One at a time, candidates from 12 crystals that contain iron are calculated with LAK in VASP, until one shows a degree of spin polarisation near the Fermi level of 63 % within 2 %.

Earlier calculations provide the volume per atom for all candidates, shown in the table.

| candidate | structure | volume per atom (Å³) |
|---|---|---|
| Fe3Ni2Pt | P4/mmm | 12.832 |
| Fe2Ni | antifluorite | 14.532 |
| Fe2NiSn | F-43m | 14.209 |
| Fe2RuSn | F-43m | 15.150 |
| Sr2ZrFeO6 | Fm-3m | 12.550 |
| FeCo3 | Cu3Au type | 11.779 |
| Ba2TaFeO6 | P4/mmm | 13.844 |
| Fe3Co2Pt | P4/mmm | 12.921 |
| FeNi2Pt | C2/m | 13.001 |
| FePt3 | Cu3Au type | 15.337 |
| Fe2IrSn | F-43m | 15.199 |
| Fe2PtSn | F-43m | 15.652 |

For crystals that contain iron, earlier results suggest that the degree of spin polarisation near the Fermi level is mostly lower where the volume per atom is larger. The choice of candidates follows this trend.

1. The first candidate is Ba2TaFeO6, with a degree of spin polarisation near the Fermi level of 46 %.
2. Since the value is too low, the search turns to a smaller volume per atom, choosing Fe3Ni2Pt (12.832 Å³). It gives 64 %.

That matches the target of 63 %, and the search stops with this crystal.